The goal is the biaxial strain in the (010) plane at which Ta2W3C2N3 (Amm2) has a mean nearest-neighbour distance of 2.144 Å, to within 0.003 Å. Each run uses PBEsol in VASP 6.6.1. Runs are possible only at -4.5, -3, -1.5 and 0 %.

Start at 0 %. This gives 2.188 Å. Current value: too high. Because stretching a crystal usually moves its atoms apart, we move to -3 %. Result: 2.144 Å. Close enough to the target of 2.144 Å. The search ends after two runs.